This experiment searches 12 crystals of four elements for a transverse speed of sound of 4.8 km/s, with a tolerance of 0.1 km/s. The transverse speed of sound of each candidate is obtained separately with PET-MAD-S 1.6 in UPET 0.3.1. Already available for all candidates is the mean atomic mass, tabulated below.

| candidate | structure | mean atomic mass (u) |
|---|---|---|
| ZrVCN | P4/mmm | 42.0 |
| TaVIn2O8 | Amm2 | 49.1 |
| VWCN | R3m | 65.2 |
| Ru2SnSeS2 | Pc | 77.3 |
| Al2In3Sb2P3 | Cm | 73.5 |
| ScAl2In3N6 | P31m | 44.0 |
| Ca6AsPN2 | Pmn2_1 | 37.4 |
| BaSrHf2O6 | P4/mmm | 67.8 |
| Zn2Pb3Te4Se | C2/m | 134.2 |
| ZrHf3Si2N2 | Pm | 88.9 |
| AlInBSb3 | Cm | 86.3 |
| AlGaIn4P6 | P3m1 | 61.8 |

Earlier work on crystals of four elements shows that a higher mean atomic mass is mostly found together with a lower transverse speed of sound, and this is used to direct the search.

1. TaVIn2O8 is calculated first, giving a transverse speed of sound of 2.7 km/s.
2. This is too low, so a crystal with a lower mean atomic mass is taken next: ZrVCN, with 42.0 u. It gives 4.9 km/s.

That identifies the crystal in question, and the search stops here.